## Looking through films with (001) faces for a given ionisation energy

This entry records a search among 10 films with (001) faces for an ionisation energy of 8.3 eV, within 0.1 eV. I run LDA in VASP for one candidate at a time. The geometries come from an earlier relaxation with PBE. Below is the band gap of each candidate, taken from earlier calculations.

| candidate | crystal structure | film | band gap (eV) |
|---|---|---|---|
| BaO2(001) | I4/mmm | 10.4 Å | 2.26 |
| HfO2(001) | Pbca | 5.1 Å | 3.00 |
| MgGeO3(001) | C2/m | 5.9 Å | 2.22 |
| AgCl(001) | rock salt | 11.2 Å | 0.87 |
| Ge(001) | diamond | 7.2 Å, H-capped | 1.17 |
| Ca3Sn2Br10(001) | – | 11 Å, Sn at the surface | 2.80 |
| SiO2(001) | P4_12_12 | 5.3 Å | 3.26 |
| Sc4InN5(001) | I4/m | 9.1 Å | 1.07 |
| WPbO4(001) | I4_1/a | 12.3 Å | 3.23 |
| Sn(001) | diamond | 10.0 Å, H-capped | 0.39 |

The choice is guided by earlier results for films with (001) faces, where a larger band gap has mostly come with a higher ionisation energy.

Starting with MgGeO3(001), I obtain an ionisation energy of 7.1 eV.

Too low, so I move to a larger band gap and pick WPbO4(001) (3.23 eV). The result is 7.7 eV.

The value falls short, so the next candidate is SiO2(001), with the larger band gap of 3.26 eV. I get 8.3 eV.

This is the crystal I was looking for.